# Finding a crystal with a chosen density among crystals of four elements

Among 13 crystals of four elements, we search for one with a density of 8.4 g/cm³ within 0.2 g/cm³, calculating each candidate separately with r2SCAN+D3(BJ) in VASP 6.6.1. The candidates and their known mean atomic masses are listed in the table.

| candidate | structure | mean atomic mass (u) |
|---|---|---|
| ZrHf2Se3S3 | P3m1 | 86.8 |
| ZrTiSeS3 | P3m1 | 52.4 |
| H4SeCN2 | P2_12_12 | 15.4 |
| NbW2MoSe8 | Pmm2 | 99.0 |
| ZrHf2Te2S4 | C2/m | 92.4 |
| NbWMo2Se8 | Pmm2 | 91.7 |
| W2Mo2Te5Se3 | Pm | 119.5 |
| Mg3HgSe2S2 | Cmm2 | 61.9 |
| Ti2ReWS8 | Pmm2 | 60.2 |
| AlIn2SbAs2 | Cm | 88.0 |
| ScAsTeSe2 | R3m | 81.1 |
| Zr2PtSnS8 | C2/m | 62.7 |
| ZnGa2GeO6 | P-6m2 | 37.3 |

The choice was guided by earlier results for crystals of four elements, among which those with a higher mean atomic mass mostly also have a higher density.

Zr2PtSnS8 is calculated first, with a result of 4.8 g/cm³. This is too low, so a crystal with a higher mean atomic mass is next: W2Mo2Te5Se3, whose mean atomic mass is 119.5 u. It gives 8.3 g/cm³. This crystal meets the target within the tolerance, which ended the search after two runs.